### Tuning the density of K4ZnAs2 (R-3m) through the pressure

Our question concerns K4ZnAs2 (R-3m): what pressure brings its density to 2.633 g/cm³, give or take 0.010 g/cm³? To find out, we run PBEsol calculations in SIESTA. The set of possible settings is fixed: runs can be made at 0, 0.5, 1 and 1.5 GPa, but not at any other value.

A first run at 0 GPa gives a value of 2.483 g/cm³. Since the value is too low and pressure raises the density, there is no need to test settings on the other side. The next run, at 1 GPa, produces 2.608 g/cm³.

The result improved but did not reach the target, so we continue to 1.5 GPa, where the calculation gives 2.667 g/cm³. At this point the search stops without success: the settings 1 GPa and 1.5 GPa are adjacent, their results bracket the target of 2.633 g/cm³, and both lie outside the tolerance. The nearest result belongs to 1 GPa and is 2.608 g/cm³. A straight line through the two points crosses the target near 1.21 GPa.